**Finding a given elastic constant C11 among crystals that contain zirconium**

Which of 11 crystals that contain zirconium has an elastic constant C11 of 354 GPa, within 7 GPa? The elastic constant C11 is calculated with SevenNet-0+D3(BJ) in SevenNet, one candidate at a time. Below are the candidates with their mean nearest-neighbour distance, taken from earlier calculations.

| candidate | mean nearest-neighbour distance (Å) |
|---|---|
| ZrHfSe4 (I-4m2) | 2.647 |
| ZrHfO4 (I-4m2) | 2.076 |
| ZrHfS4 (I-4m2) | 2.522 |
| ZrPdGe (half-Heusler) | 2.644 |
| KLaZr2O6 (P4/mmm) | 2.239 |
| ZrCdO3 (R3c) | 2.110 |
| ZrSeS (P3m1) | 2.607 |
| Zr2N2O (I4/mmm) | 2.054 |
| Sc4Zr3O12 (R-3) | 2.070 |
| ZrHfGe2O8 (I-4m2) | 1.820 |
| Ba3ZrSn2O9 (P-3m1) | 2.256 |

The choice is guided by earlier results. For crystals that contain zirconium, a larger mean nearest-neighbour distance mostly means a lower elastic constant C11.

For the first candidate, KLaZr2O6, the elastic constant C11 is 293 GPa.

The value falls short. A smaller mean nearest-neighbour distance should help, so Zr2N2O (2.054 Å) is next. It gives 141 GPa.

Zr2N2O does not follow the rule of thumb. Its result lies further from the target. The mean nearest-neighbour distance is clearly not the only factor, and the search goes on. Since the result is too low, the next choice is ZrHfGe2O8, with a smaller mean nearest-neighbour distance of 1.820 Å. The calculation gives 354 GPa.

The result matches the target within the tolerance. The search ends with this crystal after three runs.